We want the volume per atom of Al3Ag (C2/m) at 16.939 Å³, within 0.010 Å³. Calculations with SevenNet-l3i5 in SevenNet tell us which biaxial strain in the (001) plane achieves this. We restrict the search to -1.6, -0.8, 0, +0.8 and +1.6 %, since these are the only settings at which a run is possible.

Our first setting is −1.6 %. It gives 16.767 Å³. The value so far is too low. Since stretching a crystal usually gives it more volume, we move to −0.8 %, which gives 16.808 Å³.

The last two runs, joined by a straight line, put the target at about +1.76 %. We take +1.6 % as the nearest setting and find 17.019 Å³. We fit a straight line to the last two runs and read off about +0.69 %. The run at +0.8 %, nearest to that, gives 16.934 Å³. This result meets the target within the tolerance, and the search ends.